**GeO2 (rutile): solving for the thickness of a film with (100) faces at a wanted band gap**

Target: band gap of GeO2 (rutile) equal to 2.37 eV within 0.02 eV, varying thickness of a film with (100) faces. Method revPBE+D3(BJ), code VASP. The input structures are PBEsol-relaxed. There are no runs outside 6.6, 8.9, 11.1 and 13.3 Å, so intermediate settings cannot be checked.

The initial calculation at 13.3 Å gives 2.01 eV. Too low at the extreme setting means the remaining settings are all on one side. The next run uses 11.1 Å and returns 2.10 eV. Right direction, too short. Going further, to 8.9 Å, gives 2.25 eV. The change was in the right direction but too small. A run at 6.6 Å gives 2.38 eV. That is close enough to 2.37 eV to be within the tolerance, so no further runs are needed.